A screen of crystals of space group R-3m for a given density

Target: a density of 7.6 g/cm³ ± 0.2 g/cm³, sought among 14 crystals of space group R-3m. Each candidate is a separate LDA calculation in CP2K 2026.2.

The candidates and their previously known mean atomic mass are listed here.

| candidate | mean atomic mass (u) |
|---|---|
| Sb2TeS2 | 87 |
| ZnPbTe2 | 132 |
| NaScO2 | 25 |
| Zr5P3C2 | 57 |
| Al2Te2Se | 78 |
| Ga2SbP | 73 |
| AlP | 29 |
| GaInTe2 | 110 |
| Sb2Te3 | 125 |
| MnBi2Te2Se2 | 127 |
| NaBiS2 | 74 |
| Ni3Pb2Se2 | 107 |
| IN2O | 43 |
| Al2Bi2Te3 | 122 |

Earlier results for crystals of space group R-3m show that those with a higher mean atomic mass mostly have a higher density, and this guided the choice of candidates.

A first calculation for AlP returns 2.3 g/cm³. Too low. Moving to a higher mean atomic mass, the search takes ZnPbTe2, at 132 u, which returns 8.2 g/cm³. Taking the last two results as points on a straight line places the target at a mean atomic mass near 122 u. With 122 u, Al2Bi2Te3 is the nearest remaining candidate. It gives 7.2 g/cm³. The value is below the target, so MnBi2Te2Se2 is chosen for its higher mean atomic mass of 127 u. Its result is 7.7 g/cm³. That matches 7.6 g/cm³ closely enough, so the search stops after four runs.